Selecting from crystals of space group Pmm2 by maximum zone-centre phonon frequency without LO shift

Which of 9 crystals of space group Pmm2 has a maximum zone-centre phonon frequency without LO shift of 275.55 cm⁻¹, to within 20.00 cm⁻¹? We calculate the maximum zone-centre phonon frequency without LO shift with MACE-MPA-0 in MACE 0.3.16, one candidate at a time. The mean nearest-neighbour distance of each candidate is known from earlier calculations and is listed below.

| candidate | mean nearest-neighbour distance (Å) |
|---|---|
| CuPd3Sn2Bi2 | 2.7332 |
| AlAg6Sb | 2.8961 |
| FeCoNi6 | 2.4845 |
| AlBSbAs | 2.2578 |
| Zr4SO7 | 2.0971 |
| Ta2SiC | 2.3591 |
| SrCaZr2O6 | 2.1455 |
| Ba2CdGeO5 | 2.1313 |
| Al8AsP7 | 2.3811 |

The choice is guided by what earlier results show for crystals of space group Pmm2, namely that a larger mean nearest-neighbour distance mostly comes with a lower maximum zone-centre phonon frequency without LO shift. Our first choice is Ta2SiC. Its maximum zone-centre phonon frequency without LO shift is 385.66 cm⁻¹. The value exceeds the target, so we turn to a crystal with a larger mean nearest-neighbour distance. For FeCoNi6, at 2.4845 Å, the result is 276.43 cm⁻¹. Since the result lies within the tolerance, this is the crystal sought and no further candidates need checking.